The question here is what biaxial strain in the (0001) plane brings the static permittivity of ScZnGaO4 (R3m) to 17.12, within 0.07. Runs with PBEsol in the unnamed code are used to find it. The data set contains runs for -0.75, 0, +0.75 and +1.5 %, and for no other settings.

A first run is made at 0 %. It gives 16.00.

Since the value is too low and the direction is not yet known, a second run is made at +1.5 %. The result is 17.09. With 17.09 at +1.5 %, the target of 17.12 is reached after two runs.